Among 10 crystals that contain niobium, one with a mean nearest-neighbour distance of 2.815 Å, within 0.030 Å, was searched for by calculating candidates one by one with PBE in CP2K. The mean atomic mass of each candidate is already known and listed below.

```
candidate   structure  mean atomic mass (u)
ZrHf2Nb2N5       Immm                    70
YNbO4           P-4m2                    41
TaNbW2          F-43m                   160
ScNbO4           Cmmm                    34
TaNbN2           Pmma                    75
KNbF6        P4_2/mcm                    31
HfNbO4           Cmmm                    56
Ti3NbAl4       P4/mmm                    43
TaNbN2           Amm2                    75
TaNbMo2          P2/m                   116
```

Earlier results for crystals that contain niobium show that those with a higher mean atomic mass mostly have a larger mean nearest-neighbour distance, and this trend guided the choice of candidates.

For ZrHf2Nb2N5, the first candidate, the calculated mean nearest-neighbour distance is 2.230 Å.

The result falls short of the target. Moving to a higher mean atomic mass, we calculated TaNbW2 (160 u) and obtained 2.799 Å.

Accordingly, this is the crystal being sought, found after two runs.